## Finding the biaxial strain in the (0001) plane that gives GaSe (P6_3/mmc) a chosen mean nearest-neighbour distance

For GaSe (P6_3/mmc), the aim is a mean nearest-neighbour distance of 2.481 Å, within 0.001 Å. The biaxial strain in the (0001) plane is varied, and each setting is calculated with vdW-DF-cx in SIESTA 5.4.2. Calculations are available only at -0.8, 0, +0.8 and +1.6 %.

At 0 %, the first calculation gives 2.475 Å. So far the value is too low. The relevant fact is that stretching a crystal usually moves its atoms apart. Accordingly, +0.8 % is tried next. Its result is 2.480 Å. This meets the target of 2.481 Å within the tolerance. Two runs were needed in total.